The aim is to find the biaxial strain in the (0001) plane at which YScGaN3 (P3m1) has a minimum direct gap of 2.73 eV, to within 0.01 eV. The runs use HSE06 in VASP 6.6.1. Structural relaxation was done beforehand, with PBE. Only the settings -3, -2, -1 and 0 % are available, so the search is limited to these values.

At 0 %, the first result is 2.98 eV. The value from the first run, made at the extreme setting, is too high. With only one direction left, we take -2 % next. The result is 2.84 eV. Following a straight line through the two latest results, the target should lie near -3.6 %. The run at -3 %, the nearest setting, gives 2.73 eV. The value lies within the tolerance of the target, so no further runs are needed.